The aim is to find the biaxial strain in the (0001) plane at which NbSiC2 (P3m1) has a strain normal to the plane of -0.6 %, to within 0.1 %. Calculations were performed with PBE using GPAW. Results exist for the settings -2, -1, +1 and +2 % only. Intermediate settings were not computed.

Starting at -2 %, the value obtained is 1.1 %. As a crystal that is stretched in a plane usually gets thinner across it, and the value obtained so far was too high, the search continued with -1 %. The result was 0.6 %. On a straight line through the last two results, the target lies at approximately +1.4 %. At +1 %, the closest available setting, the value is -0.6 %. With this result the target of -0.6 % is met within the tolerance, and the search ends.